At what strain along [11-20] under uniaxial stress does the transverse strain of Si3Sn (P3m1) equal -0.47 % to within 0.04 %? This is determined by GFN1-xTB calculations in tblite. Runs can be performed at -1.6, -0.8, +0.8 and +1.6 %, and at no other setting.

Starting at -1.6 %, the result is 0.43 %. The current result is too high, and a crystal that is stretched in one direction usually shrinks across it. The search therefore moves to +0.8 %. Result: -0.22 %. The linear estimate based on the last two runs is +1.72 %. At +1.6 %, the nearest setting available, the result is -0.44 %. The tolerance is met, and no further runs are needed. The search took three runs.

Every run from the preceding description appears in the table below, in sequence.

```
strain (%)  transverse strain (%)
-1.6                         0.43
0.8                         -0.22
1.6                         -0.44
```